Calculations with r2SCAN+SOC in the unnamed code are used to determine the pressure at which the volume per atom of YC2 (I4/mmm) equals 13.441 Å³, within 0.060 Å³. It is assumed that runs are possible at 0, 3, 6 and 12 GPa and at no other settings.

The first run, at 0 GPa, gives 13.926 Å³.

The next setting is fixed by the observation that pressure lowers the volume per atom. As the present value is too high, the run is made at 3 GPa. It gives 13.582 Å³.

Since the last step did not go far enough, 6 GPa is tried next, in the same direction. The result is 13.280 Å³.

The target 13.441 Å³ lies between the results for the neighbouring settings 3 GPa and 6 GPa, but neither result falls within the tolerance. The closest is obtained with 3 GPa, namely 13.582 Å³. A straight line between the two results reaches the target at about 4.4 GPa.